From 11 crystals of three elements, a crystal is to be identified whose maximum zone-centre phonon frequency without LO shift is 416 cm⁻¹, within 10 cm⁻¹. The maximum zone-centre phonon frequency without LO shift is obtained one candidate at a time from MACE-MPA-0 calculations in MACE. Earlier calculations give the following values of volume per atom for the candidates.

| candidate | volume per atom (Å³) |
|---|---|
| Ni8AsC (P4/mmm) | 12.97 |
| LuScO3 (R-3c) | 13.50 |
| TaW3Si8 (I4/mmm) | 13.67 |
| Zr3NiSi4 (Pm) | 16.44 |
| CoNiB2 (P4/mmm) | 7.67 |
| Mg5CuO6 (C2/m) | 9.69 |
| Ag2AuSn (P-6m2) | 20.23 |
| Mn3Co3Ni4 (P4mm) | 11.47 |
| PtIrSi (Pm) | 14.41 |
| Ti3Al2Mo (P-3m1) | 15.83 |
| Si7Ge8Sn (Cm) | 22.49 |

The choice is guided by earlier results for crystals of three elements: where the volume per atom is larger, the maximum zone-centre phonon frequency without LO shift mostly takes a smaller value.

The first crystal calculated is Ag2AuSn, with a result of 137 cm⁻¹. To raise the result, the search moves to a smaller volume per atom: PtIrSi, with 14.41 Å³, gives 410 cm⁻¹. The search is thus complete: this crystal meets the requirement within the tolerance.